### Biaxial strain in the (010) plane required for a given volume per atom of IrRuO4 (Cmmm)

This section determines the biaxial strain in the (010) plane required for IrRuO4 (Cmmm) to reach a volume per atom of 10.45 Å³ within 0.02 Å³. All runs were performed in VASP 6.6.1 at the r2SCAN level. Runs can be carried out at -2.4, -1.6, -0.8 and 0 % and at no other settings.

An initial calculation at 0 % resulted in 10.59 Å³.

As the result is too high and stretching a crystal usually gives it more volume, the search was moved accordingly. With -0.8 %, 10.46 Å³ was obtained. With this result inside the tolerance, the search was concluded after two runs.